**Selecting among crystals of four elements by Debye temperature**

We look for a crystal with a Debye temperature of 268 K, within 10 K, among 13 crystals of four elements. Candidates are calculated one at a time with PET-MAD-S 1.6, using UPET.

For each candidate, the volume per atom has been calculated before. These values are collected in the table below.

| candidate | structure | volume per atom (Å³) |
|---|---|---|
| Na5LiBr2Cl4 | C2 | 22.60 |
| Hf2NbMoN4 | P-6m2 | 10.83 |
| Zn8Te3Se3S2 | Pm | 24.03 |
| Zr4AlSiN2 | P-6m2 | 16.01 |
| Cs2Na2TeS | P4mm | 34.80 |
| SrCa3Zn2As4 | Amm2 | 28.93 |
| RbWN2F | P4/mmm | 13.56 |
| La3GaIn2Pt3 | Amm2 | 23.23 |
| Cu4TeSeS2 | P3m1 | 19.62 |
| Cs2SnBr3Cl3 | R3m | 34.44 |
| Cu4SiSn3P8 | C2 | 20.15 |
| TiAlWC | P-3m1 | 13.58 |
| ScInAg2S4 | I-4 | 24.40 |

The selection is guided by a trend seen in earlier results for crystals of four elements: a larger volume per atom mostly comes with a lower Debye temperature.

The search begins with ScInAg2S4. Its Debye temperature is 173 K. That is too low. A candidate with a smaller volume per atom is needed, so Cu4SiSn3P8 (20.15 Å³) comes next and gives 271 K. The result lies within the tolerance, which makes this the crystal the search set out to find.